Here I looked for the biaxial strain in the (0001) plane that gives MoN (P6_3/mmc) a strain normal to the plane of 0.47 %, allowing a deviation of 0.10 %. All runs used PBE in VASP. One thing to be aware of is that the setting cannot be varied freely. Runs are possible at -2, -1, +1 and +2 % and at no other values.

A first run at +1 % gives -0.51 %. The current result is too low, and a crystal that is stretched in a plane usually gets thinner across it. Putting those two together, the next setting to try was -1 %. It gave 0.52 %.

This result is within the tolerance, which ends the search. To hit 0.47 % exactly, interpolation between the runs suggests a setting near -0.90 %.